Using MACE with MACE-MPA-0, we go through 8 crystals of space group Pmna, one at a time, to find a formation energy of −2.70 eV/atom within 0.10 eV/atom. For each candidate, the volume per atom is known from earlier calculations and appears below.

```
candidate  volume per atom (Å³)
In3Ru2Pb                   22.3
CuPtO2                     12.0
LiAl5O8                     9.1
Sr2ZrHfO6                  14.2
TaPb2BiO6                  15.7
CdPdO2                     14.5
Sr2HfSnO6                  13.8
Al5CuO8                     9.5
```

Among crystals of space group Pmna, a larger volume per atom has mostly gone with a higher formation energy in earlier results, which helps us decide what to try. For LiAl5O8, the first candidate, we obtain −3.09 eV/atom. We need to go up, so we try a larger volume per atom: Al5CuO8 at 9.5 Å³, which gives −2.74 eV/atom. That matches the target of −2.70 eV/atom, so this is the crystal we were looking for, found after two runs.